**Share of Se replaced by Te needed for a given density in In6Se5S (Cm)**

Which share of Se replaced by Te gives In6Se5S (Cm) a density of 6.172 g/cm³, within 0.001 g/cm³? Runs with PBE+D3(BJ) in VASP settle it. Calculations can be done at 0, 40, 60, 80 and 100 % and at no other setting.

The search starts at 80 %, with a result of 6.261 g/cm³. The result is too high, and a single run cannot tell which way to move. At 40 % it is 6.172 g/cm³. The result lies within the tolerance, so no further run is needed.